### Crystals of space group Pm: screening by effective electron mass

The question considered here is which of 10 crystals of space group Pm has an effective electron mass of 0.9 mₑ, within 0.1 mₑ. The effective electron mass is calculated for one candidate at a time with rev-vdW-DF2 in Quantum ESPRESSO. The table below gives, for each candidate, the minimum direct gap obtained in earlier calculations.

<table>
<tr><th>candidate</th><th>minimum direct gap (eV)</th></tr>
<tr><td>Mg2CdSnO4</td><td>1.013</td></tr>
<tr><td>W4Te7S</td><td>0.731</td></tr>
<tr><td>Ge7SnSe6S2</td><td>0.878</td></tr>
<tr><td>AlB3N4</td><td>3.590</td></tr>
<tr><td>Mg2ZnGe3O6</td><td>1.753</td></tr>
<tr><td>Pb8Te3Se4S</td><td>0.322</td></tr>
<tr><td>SiAs2TeO8</td><td>1.968</td></tr>
<tr><td>MgCdSn2O4</td><td>1.240</td></tr>
<tr><td>Ge5Sn3Se5S3</td><td>0.752</td></tr>
<tr><td>WMo3Te4Se4</td><td>0.892</td></tr>
</table>

The selection is guided by a trend found earlier for crystals of space group Pm: those with a larger minimum direct gap tend to have a larger effective electron mass.

For W4Te7S, the first candidate, the calculation yields 0.5 mₑ.

This is too low, so a crystal with a larger minimum direct gap is taken next: SiAs2TeO8, whose minimum direct gap is 1.968 eV. It gives 0.9 mₑ.

This crystal is the one sought, and the search concludes after two runs.